# Which pressure gives GaN (wurtzite) the wanted lattice parameter a

The question is at which pressure the lattice parameter a of GaN (wurtzite) reaches 3.171 Å, within 0.003 Å. I answered it with r2SCAN calculations in VASP. Runs are possible only at 0, 3, 6, 9 and 12 GPa.

The first run, at 0 GPa, gives 3.189 Å.

The value so far is too high. Since pressure usually shortens the lattice parameters, the next run was 3 GPa, which gave 3.173 Å. That is within the tolerance of the target, so the search ends here.